To find which of 12 crystals of space group P-3m1 reaches a bulk modulus of 169.64 GPa (within 9.00 GPa), candidates were run one by one with PET-OMat-S in UPET.

Earlier calculations give the volume per atom for every candidate, as listed below.

| candidate | volume per atom (Å³) |
|---|---|
| Co3Ni2 | 10.79 |
| Ti4Sn2CN | 14.82 |
| In2AuSb3 | 27.38 |
| ZrTaC2 | 12.08 |
| CoPdSn2 | 18.88 |
| Cr5NiTe6 | 22.20 |
| Zr4BS2N | 15.75 |
| VFe2N3 | 8.39 |
| MnCrBi2 | 23.33 |
| MnCo2RuSi2 | 11.73 |
| HgPd2Se3 | 21.98 |
| Ta5AlC6 | 11.03 |

For crystals of space group P-3m1, earlier results link a larger volume per atom to a lower bulk modulus in most cases. The choice of candidates follows that trend.

1. MnCrBi2 was calculated first and gives 55.94 GPa.
2. The value is below target. A smaller volume per atom should help, so Ti4Sn2CN (volume per atom 14.82 Å³) was run next and gives 132.02 GPa.
3. Linear estimate from the last two results: a volume per atom of about 10.61 Å³. The closest candidate left is Co3Ni2, at 10.79 Å³, which yields 165.09 GPa.

The crystal meets the requirement, so no further candidates are checked. Total: three runs.